The task was to identify, among 13 crystals of four elements, a crystal with a minimum direct gap of 4.4 eV ± 0.2 eV. I calculated candidates one by one using mBJ in VASP 6.6.1. All structures used here had first been relaxed with PBEsol.

Known mean atomic mass of the candidates:

| candidate | structure | mean atomic mass (u) |
|---|---|---|
| MgCdHgS3 | P3m1 | 72.2 |
| Rb2HgSnTe4 | I-42m | 125.1 |
| Ti2TlSbO6 | Amm2 | 51.8 |
| LiInSn2O6 | Pmm2 | 45.5 |
| ZrHfPb2O6 | P4/mmm | 78.0 |
| SrCdS2O8 | Amm2 | 32.7 |
| AlGa3In2P6 | Cm | 54.3 |
| Sc2SiGeO7 | Cm | 27.5 |
| Cd2SiSnO6 | R3 | 46.8 |
| CsRbAu2O4 | Amm2 | 84.5 |
| ZrSi3Sn2O12 | P1 | 33.6 |
| YGaIn2N4 | I-4 | 55.5 |
| Hf2NiPtSn2 | R3m | 141.4 |

Among crystals of four elements, earlier results indicate that a higher mean atomic mass usually comes with a smaller minimum direct gap. This tells me which candidate to try.

I began with Hf2NiPtSn2, whose minimum direct gap I calculated as 1.2 eV. Since the value falls short of the target, I took ZrHfPb2O6, whose mean atomic mass is lower at 78.0 u. The result was 3.6 eV. The two latest results, joined by a straight line, point to a mean atomic mass of roughly 56.9 u. I chose YGaIn2N4, whose mean atomic mass of 55.5 u is closest, and got 2.3 eV. Contrary to the rule of thumb, YGaIn2N4 lies further from the target. The mean atomic mass is evidently not all that counts, and I went on with further candidates. To bring the value up, I picked Sc2SiGeO7, with a lower mean atomic mass (27.5 u), and got 6.0 eV. A straight line through the last two results puts the target at a mean atomic mass of about 39.6 u. Of the remaining candidates, LiInSn2O6 comes nearest (45.5 u), and it gave 2.9 eV. Linear estimate: mean atomic mass of about 36.8 u. Nearest remaining candidate: ZrSi3Sn2O12, 33.6 u. Result: 4.3 eV. With this result inside the tolerance, I have found the crystal, after six runs.